### Ba2ZrSnO6 (P4/mmm): matching a target density through the biaxial strain in the (110) plane

Our goal was a density of 6.344 g/cm³, within 0.020 g/cm³, for Ba2ZrSnO6 (P4/mmm). The question was which biaxial strain in the (110) plane gave this, and we found out by calculation with LAK in VASP 6.6.1. We restricted ourselves to 0, +1.2, +2.4 and +3.6 %, because no calculations could be carried out at any other setting.

At 0 %, the first calculation gave 6.514 g/cm³. At this point the value was too high. We knew that stretching a crystal usually lowers its density, so we chose +2.4 % as the next setting, on the side that this pointed to. It gave 6.302 g/cm³. Since the target fell between the values at 0 % and +2.4 %, the next run was at +1.2 %, in between. The result was 6.408 g/cm³. The search finished with no match. Between the neighbouring settings +1.2 % and +2.4 % the result passed through the target of 6.344 g/cm³, but neither run came within the tolerance. The closer of the two was +2.4 %, which gave 6.302 g/cm³. A straight line through both results reached the target at about +1.9 %.